The task is to pick, from 11 crystals that contain vanadium, a crystal whose mean nearest-neighbour distance is 2.08 Å, within 0.02 Å. The mean nearest-neighbour distance is computed with optB88-vdW in VASP, one candidate after another. As a guide, the mean atomic mass of all candidates is listed here.

```
candidate  structure  mean atomic mass (u)
TaVC2           R-3m                  64.0
V3B4            Immm                  28.0
V2CN           P-6m2                  32.0
ZrV2C           Cmcm                  51.3
VAlNi2       Heusler                  48.8
TaVN2         P4/mmm                  65.0
NbVC2          P-6m2                  42.0
VAlMo           I4mm                  58.0
VFe        CsCl type                  53.4
VMoN          I4_1md                  53.6
VMoN2          P-6m2                  43.7
```

Among crystals that contain vanadium, the earlier results show a trend: a higher mean atomic mass mostly comes with a larger mean nearest-neighbour distance. This tells us where to look. I started with VAlNi2, whose mean nearest-neighbour distance comes out as 2.51 Å. This is too high. Going to a lower mean atomic mass leads to V3B4, at 28.0 u, which gives 1.96 Å. Fitting a straight line to the last two results suggests a mean atomic mass of about 32.5 u. Among the remaining candidates, V2CN (32.0 u) is nearest, and it gives 1.98 Å. That falls short, so the next candidate is NbVC2, with a higher mean atomic mass of 42.0 u. Its result is 2.08 Å. That is within tolerance, so this crystal is the answer to the search.